Sought: the biaxial strain in the (0001) plane that gives Sc2AlGaO6 (R3) a volume per atom of 10.84 Å³ ± 0.04 Å³. Method: MACE-MPA-0. Program: MACE. Calculations are available only at -3, -1.5, 0, +1.5 and +3 %.

Starting at +3 %, the value obtained is 11.04 Å³.

The result is too high. The next setting, +1.5 %, was taken on the side indicated by the fact that stretching a crystal usually gives it more volume. It gave 10.84 Å³.

This satisfies the tolerance for the target value 10.84 Å³, and the search ends after two runs.